The aim of this search is the strain along [0001] under uniaxial stress that brings the mean nearest-neighbour distance of TaNbVN3 (P3m1) to 2.1461 Å within 0.0010 Å. All runs use LDA in VASP 6.6.1. I have set up calculations at -1.5, 0, +1.5 and +3 % only. Settings between these values are not possible.

I started at 0 %, which gives 2.1366 Å.

The value so far was too low. Since stretching a crystal usually moves its atoms apart, I moved to +1.5 %, on the side this points to, and obtained 2.1455 Å.

That is close enough to the target of 2.1461 Å, and the search ends here.